We look for a crystal with a bulk modulus of 31.71 GPa, within 3.00 GPa, among 9 crystals of space group I4/mmm that contain bismuth. Each candidate is calculated separately with PET-MAD-S 1.6, using UPET 0.3.1. The mean nearest-neighbour distance of each candidate is already known from earlier calculations and is listed in the table below.

| candidate | mean nearest-neighbour distance (Å) |
|---|---|
| Bi2Cl5F | 2.540 |
| BaSrBi | 3.455 |
| In3Au8Pd4Bi | 2.837 |
| Bi2TeO2 | 2.559 |
| InAu8Pd4Bi3 | 2.867 |
| Ca2Bi | 3.270 |
| PtBi2 | 2.966 |
| Bi2SeO2 | 2.513 |
| SrLaBi | 3.449 |

Among crystals of space group I4/mmm that contain bismuth, a larger mean nearest-neighbour distance has mostly gone together with a lower bulk modulus in earlier results, and the search uses this as a guide.

For PtBi2, the first candidate, the result is 42.97 GPa. The result lies above the target, so the next choice is Ca2Bi, with a larger mean nearest-neighbour distance of 3.270 Å. This gives 31.15 GPa. After two runs, the target is reached: Ca2Bi gives 31.15 GPa, close enough to 31.71 GPa.